Which of 14 crystals that contain gallium has a band gap of 2.049 eV, within 0.100 eV? To answer this, the band gap is calculated for one candidate at a time with PBE0@PBE in GPAW. The crystal structures were relaxed beforehand with PBE. The table below gives the mean atomic mass of each candidate, which is available in advance.

| candidate | mean atomic mass (u) |
|---|---|
| GaB2P3 (I-4m2) | 31 |
| Al2GaP3 (P3m1) | 36 |
| Ga3AlN4 (Cm) | 37 |
| Li2AlGaO4 (C2/m) | 22 |
| AlGaAg2Se4 (I-42m) | 79 |
| Al6GaBN8 (P-42m) | 22 |
| GaInO3 (P6_3/mmc) | 47 |
| Al2GaN3 (Cm) | 28 |
| AlGa5P6 (R3) | 47 |
| Al3Ga2As2P3 (Cm) | 46 |
| AlGa5N6 (P31m) | 38 |
| AlGaIn2S6 (R3) | 52 |
| GaInSnO5 (P2/m) | 48 |
| Ga2O3 (C2/m) | 37 |

Previous results show a trend within crystals that contain gallium: a higher mean atomic mass mostly goes with a smaller band gap. The search uses this to choose.

Calculation begins with Li2AlGaO4, which gives 6.982 eV.

Too high a result leads to AlGaAg2Se4, a candidate with a higher mean atomic mass (79 u). The calculation gives 1.784 eV.

Because the last result is too low, AlGaIn2S6 is chosen next for its lower mean atomic mass, 52 u. It yields 2.243 eV.

The search ended without a match. Based on the results gathered and the rule that guided the search, the wanted crystal was expected to have a mean atomic mass between 52 u and 79 u, yet none of the untried candidates fell within that range. The closest result was that of AlGaIn2S6, at 2.243 eV.